Crystals that contain antimony with a desired shear modulus

The target is a shear modulus of 16.96 GPa within 0.90 GPa. Candidates are 12 crystals that contain antimony, calculated successively with MACE-MPA-0+D3(BJ) in MACE. Earlier calculations give the mean nearest-neighbour distance of each candidate:

```
candidate	structure	mean nearest-neighbour distance (Å)
GaSb	wurtzite	2.649
AlGa2InSbP3	Pm	2.418
CaMg2Sb2	P-3m1	2.907
Al4SbAsP2	P-42m	2.417
Al4SbAsP2	R3m	2.402
AlSb	zinc blende	2.659
AlGa5SbAs5	P2	2.471
Ti4Co4Sb3As	P-43m	2.477
Sb4Te3S3	C2/m	2.780
InBi2SbTe6	Pm	3.018
In6SbAsP4	Cm	2.580
GaAlSb2	Pmn2_1	2.650
```

For crystals that contain antimony, earlier results link a larger mean nearest-neighbour distance mostly to a lower shear modulus. This guides the selection. We start with Ti4Co4Sb3As, whose shear modulus comes out as 83.22 GPa. Since the value lies above the target, we turn to InBi2SbTe6, whose mean nearest-neighbour distance is larger at 3.018 Å. It gives 15.10 GPa. Since the value lies below the target, we turn to CaMg2Sb2, whose mean nearest-neighbour distance is smaller at 2.907 Å. It gives 27.08 GPa. No untried candidate has a mean nearest-neighbour distance between 2.907 Å and 3.018 Å, the interval implied by the results so far and by the rule guiding the search. The search therefore ends without a match. The closest result is 15.10 GPa, for InBi2SbTe6.